I looked among 11 crystals of space group P-6m2 for a minimum direct gap of 2.4 eV, within 0.1 eV. The minimum direct gap was calculated for one candidate after another, with r2SCAN in VASP 6.6.1. Earlier calculations give the mean nearest-neighbour distance of all candidates, as listed below.

```
candidate  mean nearest-neighbour distance (Å)
HgPb5S6                                  2.796
CdAgHCO3                                 1.622
La2LuAlO6                                2.095
RbCa4AsO3                                2.387
Mg4As2Se                                 2.533
RbPb2PBr2                                3.165
Sc5GaN6                                  2.126
Al2GaInS6                                2.443
BaSrPt2O6                                2.187
AlGaIn2S6                                2.441
GaAlN2                                   1.909
```

For crystals of space group P-6m2, earlier results indicate that a larger mean nearest-neighbour distance mostly goes with a smaller value of minimum direct gap, and I chose the candidates with this in mind. For the first candidate, AlGaIn2S6, the minimum direct gap is 0.8 eV. The result lies below the target, so the next candidate was GaAlN2, with a smaller mean nearest-neighbour distance of 1.909 Å. Its result is 2.4 eV. This is the crystal sought, with a value that matches 2.4 eV within the tolerance.